Goal: among 9 crystals that contain carbon, find one with a shear modulus of 35 GPa within 2 GPa. Each candidate is calculated in turn with PBE+D3(BJ) using CP2K.

From earlier calculations, each candidate has a known volume per atom:

| candidate | volume per atom (Å³) |
|---|---|
| LaC2 (I4/mmm) | 16.75 |
| GeSn4C3 (P-43m) | 19.28 |
| SnC (zinc blende) | 16.35 |
| GePb4C3 (P-43m) | 22.41 |
| SnC (wurtzite) | 16.31 |
| SnC (rock salt) | 14.06 |
| GeSn14C (F-43m) | 32.16 |
| Ge3C (P3m1) | 17.50 |
| GeSn2C (P-4m2) | 22.27 |

Guiding the choice is a trend from earlier results for crystals that contain carbon: those with a larger volume per atom mostly have a lower shear modulus.

First up: SnC (zinc blende), with a shear modulus of 88 GPa. Since the result exceeds the target, GePb4C3 follows, with a larger volume per atom of 22.41 Å³, and yields 35 GPa. The search ends here, after two runs: this crystal meets the target, 35 GPa.